**Exercise: tuning the mean nearest-neighbour distance of TaAl3 (I4/mmm) through the biaxial strain in the (100) plane**

The task is to find the biaxial strain in the (100) plane that brings the mean nearest-neighbour distance of TaAl3 (I4/mmm) to 2.7071 Å, within 0.0006 Å. Each run is a calculation with HSE06 in the unnamed plane-wave code. The calculations are limited to the settings -1.5, -1, -0.5 and 0 %.

Start with a run at 0 %. This gives 2.7119 Å. We have a value that is too high. It is known that stretching a crystal usually moves its atoms apart. That points the search toward −0.5 %. With −0.5 % we obtain 2.7090 Å. The linear estimate is −0.83 %. Of the available settings, −1 % is nearest. It yields 2.7060 Å. No available setting meets the tolerance. The target 2.7071 Å falls between the results for −1 % and −0.5 %, which are neighbours. We report −1 % as the closest, giving 2.7060 Å. Linear interpolation puts the target near −0.82 %.

Here are all the runs in a single table. The rows follow the sequence of the work.

\begin{tabular}{lr}
\hline
strain (\%) & mean nearest-neighbour distance (Å) \\
\hline
0 & 2.7119 \\
-0.5 & 2.7090 \\
-1 & 2.7060 \\
\hline
\end{tabular}